## Selection from crystals of space group Cmmm by longitudinal speed of sound

It was to be found which of 16 crystals of space group Cmmm reaches a longitudinal speed of sound of 7.84 km/s, within 0.20 km/s. For this, the candidates were calculated one at a time with PBE, using CP2K 2026.2. Earlier calculations have already provided the volume per atom of every candidate. These values are listed here:

| candidate | volume per atom (Å³) |
|---|---|
| BaCa2Ti3O9 | 12.25 |
| Ti2AlGa | 16.01 |
| TiSiO4 | 9.36 |
| HfNbO4 | 12.31 |
| ZrGeO4 | 11.63 |
| YTaO4 | 13.38 |
| TiGeO4 | 10.35 |
| NbW | 16.99 |
| TaCo2Mo | 13.52 |
| WMo | 15.97 |
| TaW | 16.91 |
| Hf2AlGa | 18.67 |
| WSiGe | 14.58 |
| LuTaO4 | 12.97 |
| W2MoO9 | 15.17 |
| HfSiO4 | 10.29 |

Among crystals of space group Cmmm, earlier results indicate that the longitudinal speed of sound is mostly lower where the volume per atom is larger. This served as a guide in the search.

The first calculation was done for YTaO4 and gave a longitudinal speed of sound of 6.25 km/s. To bring the result up, TiGeO4 was taken next, as its volume per atom of 10.35 Å³ is smaller. It gave 8.44 km/s. A straight line through the last two results puts the target at a volume per atom of about 11.18 Å³. Of the candidates left, ZrGeO4 comes nearest (11.63 Å³), and it gave 7.75 km/s. This crystal is therefore the one that was looked for, and the search was ended there.